### Pressure as a route to a target volume per atom in ScInSeO2 (P2/m)

Task: find the pressure that gives ScInSeO2 (P2/m) a volume per atom of 14.68 Å³, within 0.10 Å³. The answer comes from AM05 calculations done in SIESTA 5.4.2. A run can be set up at 0, 5, 10, 15 and 20 GPa, but not at any other setting.

A first run at 0 GPa gives 16.91 Å³. The current result is too high, and pressure lowers the volume per atom. The search therefore continues with 10 GPa, which gives 15.27 Å³. A straight line through the last two runs reaches the target at about 13.6 GPa. The nearest available setting is 15 GPa, which gives 14.72 Å³. This meets the target. At 15 GPa the value is 14.72 Å³, close enough to 14.68 Å³. It took three runs.